To find which of 10 point defects in crystals that contain tin has a maximum gap near the Fermi level of 0.838 eV within 0.100 eV, candidates are calculated one at a time with r2SCAN+rVV10 in the unnamed code. Earlier calculations provide the distance to the site's neighbours for all candidates, shown in the table.

```json
[
  {"candidate": "Ca2SnO4", "crystal structure": "Pbam", "defect": "Ge-doped, cell of 56 atoms", "mean distance to neighbours (Å)": 1.97},
  {"candidate": "Ge4SnTe4Se", "crystal structure": "R3m", "defect": "P-doped, cell of 30 atoms", "mean distance to neighbours (Å)": 2.48},
  {"candidate": "BaZr2SnO6", "crystal structure": "Pmm2", "defect": "Bi-doped, cell of 40 atoms", "mean distance to neighbours (Å)": 2.47},
  {"candidate": "BeSnAs2", "crystal structure": "I-42d", "defect": "25% In", "mean distance to neighbours (Å)": 2.62},
  {"candidate": "SrSnB2O6", "crystal structure": "R-3", "defect": "In-doped, cell of 40 atoms", "mean distance to neighbours (Å)": 2.14},
  {"candidate": "Ge2SnPbSe4", "crystal structure": "Pm", "defect": "12.5% Cl, +2.25% biaxial strain in the (001) plane", "mean distance to neighbours (Å)": 2.91},
  {"candidate": "ZnSnP2", "crystal structure": "I-42d", "defect": "Ge-doped, cell of 40 atoms", "mean distance to neighbours (Å)": 2.35},
  {"candidate": "Ge7SnSe8", "crystal structure": "Cm", "defect": "Bi-doped, cell of 32 atoms", "mean distance to neighbours (Å)": 2.78},
  {"candidate": "BaSnO3", "crystal structure": "cubic perovskite", "defect": "Ge-doped, cell of 40 atoms", "mean distance to neighbours (Å)": 1.96},
  {"candidate": "TiSn3S8", "crystal structure": "R-3m", "defect": "Sb-doped, cell of 48 atoms", "mean distance to neighbours (Å)": 2.57}
]
```

The choice is guided by a trend seen in earlier results for point defects in crystals that contain tin: those with a larger distance to the site's neighbours mostly show a smaller maximum gap near the Fermi level. Starting with Ge2SnPbSe4 with 12.5% Cl, the maximum gap near the Fermi level comes out at 0.729 eV. Since the value is too low, the search turns to a smaller distance to the site's neighbours, choosing Bi-doped Ge7SnSe8 (2.78 Å). It gives 0.726 eV. This step, to Bi-doped Ge7SnSe8, went against the rule of thumb and away from the target. The distance to the site's neighbours is therefore not everything, and the search continues. To bring the value up, a crystal with a smaller distance to the site's neighbours is chosen: BeSnAs2 with 25% In, at 2.62 Å. It gives 0.883 eV. Since the value is within the tolerance, this crystal is the answer, and no further crystals need to be checked.